The aim is the thickness of a film with (10-10) faces at which Zr2AlN (P6_3/mmc) has a density of states near the Fermi level of 0.621 states/eV per atom (tolerance 0.006 states/eV per atom). Runs were done with PBEsol in SIESTA. Structures were not relaxed at this level but taken from a PBE relaxation. The setting can only take the values 5.6, 8.5, 11.3 and 14.1 Å.

A first run at 8.5 Å yields 0.708 states/eV per atom. The value is above target. To find the direction, a second run at 14.1 Å gives 0.621 states/eV per atom. That is close enough to 0.621 states/eV per atom to be within the tolerance, so no further runs are needed.